# The mean nearest-neighbour distance of SrGeO3 (cubic perovskite) as a function of pressure

At which pressure does the mean nearest-neighbour distance of SrGeO3 (cubic perovskite) reach 2.0500 Å, within 0.0030 Å? This is answered by calculations with MACE-MPA-0 in MACE. Only the settings 0, 5, 10 and 15 GPa can be computed.

At 15 GPa, the starting point, the result is 2.0314 Å.

The current value is too low, and pressure usually brings the atoms closer together. Accordingly, 10 GPa is chosen next. It gives 2.0480 Å. Since this value is within the tolerance, no further run is needed. In total, the search took two runs.